For ZrHf2S6 (single layer), the share of S replaced by Se is changed until the band gap comes to 1.053 eV, within 0.030 eV. Method: PBEsol. Program: VASP. Runs are available only at 0, 16.7, 58.3, 91.7 and 100 %.

First run: 16.7 %, giving 0.925 eV. Too low. A second run at 91.7 % shows which way to go. It gives 0.401 eV.

The last step went the wrong way. The next run is at 0 %, on the other side. It gives 1.055 eV. This meets the target of 1.053 eV. No further runs. Exactly 1.053 eV would lie at about 0.26 %, interpolated between runs.